### Finding the biaxial strain in the (001) plane that gives Ga5InP6 (Cm) a chosen density

At what biaxial strain in the (001) plane does the density of Ga5InP6 (Cm) reach 4.052 g/cm³, to within 0.010 g/cm³? We answer this with calculations using PBE in the unnamed plane-wave code. Only the settings -1.5, 0, +1.5 and +3 % are open to calculation, and no values in between can be tried.

The search opens with a run at 0 %, which gives 4.129 g/cm³. So far the value is too high. Physics gives a clear hint here: stretching a crystal usually lowers its density. Following that hint, we move to +3 % and obtain 3.989 g/cm³. By a straight-line estimate from the two latest runs, we need about +1.7 %. The closest setting is +1.5 %, which gives 4.057 g/cm³. This result lies within the tolerance, which completes the search.

Here are all the runs from this section, arranged in the order in which they were performed.

| strain (%) | density (g/cm³) |
|---|---|
| 0 | 4.129 |
| 3 | 3.989 |
| 1.5 | 4.057 |